Goal: a Debye temperature of 351.81 K (tolerance 5.00 K) among 12 crystals of space group Amm2 that contain silver. Method: MACE-MPA-0 in MACE, one candidate per run. The mean nearest-neighbour distance of each candidate is known from earlier calculations and is listed below.

```json
[
  {"candidate": "Cu3AgAu2Sn2", "mean nearest-neighbour distance (Å)": 2.80},
  {"candidate": "ScZrAgHg5", "mean nearest-neighbour distance (Å)": 2.98},
  {"candidate": "Ga2FeAg", "mean nearest-neighbour distance (Å)": 2.60},
  {"candidate": "In2Ag8AuSb", "mean nearest-neighbour distance (Å)": 2.93},
  {"candidate": "ScZrAg5Hg", "mean nearest-neighbour distance (Å)": 2.97},
  {"candidate": "Co2Cu3AgSn2", "mean nearest-neighbour distance (Å)": 2.62},
  {"candidate": "AlCd2AgTe4", "mean nearest-neighbour distance (Å)": 2.74},
  {"candidate": "La2Al4Ag3Au3", "mean nearest-neighbour distance (Å)": 2.79},
  {"candidate": "Ni2Cu3Ag", "mean nearest-neighbour distance (Å)": 2.54},
  {"candidate": "Ag3Ru3Mo2", "mean nearest-neighbour distance (Å)": 2.64},
  {"candidate": "La2Al4Ag3Pd3", "mean nearest-neighbour distance (Å)": 2.74},
  {"candidate": "CuAg6Pt7", "mean nearest-neighbour distance (Å)": 2.78}
]
```

Earlier results for crystals of space group Amm2 that contain silver link the two properties: a larger mean nearest-neighbour distance mostly means a lower Debye temperature. I pick the candidate accordingly.

Starting candidate: ScZrAg5Hg, result 220.75 K.

Since the value falls short of the target, I took Ag3Ru3Mo2, whose mean nearest-neighbour distance is smaller at 2.64 Å. The result was 280.23 K.

To bring the value up, I picked Ni2Cu3Ag, with a smaller mean nearest-neighbour distance (2.54 Å), and got 351.12 K.

This crystal is the one I was looking for.